**Which of the crystals of space group Amm2 that contain boron has the wanted volume per atom**

A volume per atom of 24.94 Å³, within 0.50 Å³, is wanted from one of 14 crystals of space group Amm2 that contain boron. Calculations with PBE in VASP 6.6.1 test the candidates one after another.

The candidates and their known mean atomic mass are as follows.

| candidate | mean atomic mass (u) |
|---|---|
| InB3As4 | 56 |
| AlB3P4 | 23 |
| Al3WB2 | 48 |
| Al3B2Sb | 37 |
| HfB2 | 67 |
| ZrB4C | 24 |
| BaB | 74 |
| SiB6 | 13 |
| Ga3BAs4 | 65 |
| AlB3As4 | 45 |
| Al3BP4 | 27 |
| Zr2BN3 | 39 |
| Al3BAs4 | 49 |
| BeB2P3 | 21 |

Earlier results for crystals of space group Amm2 that contain boron link the two properties: a higher mean atomic mass usually means a larger volume per atom. We use this to choose.

SiB6 is tried first. Its volume per atom is 8.58 Å³. That is too low. So we take a crystal with a higher mean atomic mass: BaB, at 74 u. It gives 25.27 Å³. That matches the target of 24.94 Å³. The search ends here.